Goal: a band gap of 0.390 eV for SiGe2 (Imm2), within 0.007 eV, by choice of pressure. The runs are done with PBE in FLEUR MaX-R8.1. Before the calculations, each structure was relaxed using PBEsol. The calculations can be set up for the following settings and no others: 0, 2, 4 and 8 GPa.

The search begins at 0 GPa, with a result of 0.526 eV. The first result, taken at an end of the range, was too high. This leaves only one direction open. Running with 4 GPa gives 0.454 eV. Fitting a straight line to the last two results puts the target near 7.6 GPa. The run at 8 GPa, the nearest setting, gives 0.391 eV. The result lies within the tolerance, and the target of 0.390 eV is met after three runs.